Finding a crystal with a target maximum zone-centre phonon frequency without LO shift among crystals that contain nitrogen

The task: find, among 15 crystals that contain nitrogen, a crystal whose maximum zone-centre phonon frequency without LO shift comes within 20 cm⁻¹ of 718 cm⁻¹. Quantum ESPRESSO 7.5 computes one candidate after the other with PBE.

Below, each candidate appears with its known mean atomic mass.

```
candidate,structure,mean atomic mass (u)
ScGaIn2N4,P3m1,50.0
NbMoCN,P6_3mc,53.7
ScAl3N4,Pmm2,22.7
Mg3ZnN,Pm-3m,30.5
ScAl5N6,R3,22.0
HgSnPN,P3m1,91.1
YScIn2N4,C2/m,52.4
AlNO4,I-4,17.5
Li2PbAsN,P4/mmm,62.0
Mg2SiSnN4,I-4,31.4
YScBN3,P3m1,31.1
Al2In3BN6,P31m,41.1
Al5InN6,R32,27.8
Y2ScInN4,I4/mmm,49.2
YInN2,P4/mmm,57.9
```

Among crystals that contain nitrogen, a higher mean atomic mass mostly goes with a lower maximum zone-centre phonon frequency without LO shift, according to earlier results. The search uses this to pick its next candidate.

First up is YInN2, yielding 444 cm⁻¹. That is too low, so we pick a crystal with a lower mean atomic mass: ScAl5N6, with 22.0 u. It gives 728 cm⁻¹. With that, the search finds its crystal and ends.